**Effect of biaxial strain in the (001) plane on the mean nearest-neighbour distance of Al5SbAs4 (I-4m2)**

At which biaxial strain in the (001) plane does the mean nearest-neighbour distance of Al5SbAs4 (I-4m2) equal 2.4940 Å, within 0.0009 Å? The question is answered by PET-MAD-S 1.6 calculations in UPET. The admissible settings for a run are limited to -1, -0.5, 0, +0.5 and +1 %.

The search begins at +1 %, where the result is 2.4988 Å.

At this stage the result was too high. It is known that stretching a crystal usually moves its atoms apart. Accordingly, the search moved to +0.5 %, where the calculated value was 2.4944 Å. This result lies within the tolerance, and the search ended.